At which pressure does the mean nearest-neighbour distance of AlPd (CsCl type) reach 2.619 Å, within 0.005 Å? Calculations with PET-OMAD-S in UPET answer the question. Calculations are available only at 0, 5, 10 and 20 GPa.

The calculation at 0 GPa, the first in the series, gives 2.635 Å. So far the value is too high. It is known that pressure usually brings the atoms closer together, and this points to 5 GPa as the next setting. The calculation there gives 2.608 Å. The settings 0 GPa and 5 GPa are neighbours, and the target of 2.619 Å lies between their results, yet neither result falls within the tolerance. The closer of the two is 5 GPa, with 2.608 Å. A straight line between the two results would reach the target at about 3.0 GPa.